This section follows a search for the shear strain between [100] and [010] that gives HfMoSi (Pnma) a mean nearest-neighbour distance of 2.562 Å, within 0.001 Å, the mean nearest-neighbour distance being calculated with PBEsol in GPAW 26.7.0. The calculations, however, can be carried out only at the settings 0, +1.12, +2.25 and +3.38 %, and the answer must therefore be sought among these values.

The search opens with a run at 0 %, which gives 2.569 Å. The search began at an end of the available settings, where the result proved too high. With every remaining option on the opposite side, the natural next step was +1.12 %, and it produced 2.562 Å. This lies within the tolerance, and the search ends here.